### Crystals of space group P3m1 that contain sulfur: screening by minimum direct gap

For 11 crystals of space group P3m1 that contain sulfur, the question is which one has a minimum direct gap of 0.274 eV within 0.050 eV. Runs use PBE with Quantum ESPRESSO, one crystal at a time. The geometries were relaxed with PBEsol prior to these calculations.

Candidates listed with their known mean atomic mass:

| candidate | mean atomic mass (u) |
|---|---|
| Cd3HgS4 | 83.3 |
| KLiS2 | 27.5 |
| CdHgS2 | 94.3 |
| Cd4Hg2SeS5 | 90.8 |
| Zn2Cd2SeS3 | 66.3 |
| ZnHgS2 | 82.5 |
| Cd4Pb2SeS5 | 91.9 |
| Cd4HgS5 | 81.1 |
| NaLiS2 | 23.5 |
| RbLiS2 | 39.1 |
| Zn2TeS | 72.6 |

In earlier results for crystals of space group P3m1 that contain sulfur, those whose mean atomic mass is higher mostly have a smaller minimum direct gap. The selection follows this rule, restricted to crystals of space group P3m1 that contain sulfur.

The first candidate is KLiS2, with a minimum direct gap of 1.436 eV. The result exceeds the target. Next is Cd4Pb2SeS5, whose mean atomic mass is higher at 91.9 u, and it gives 1.203 eV. Above target, so a higher mean atomic mass is needed. CdHgS2, at 94.3 u, gives 0.267 eV. CdHgS2 comes out at 0.267 eV, within tolerance, and the search ends after three runs.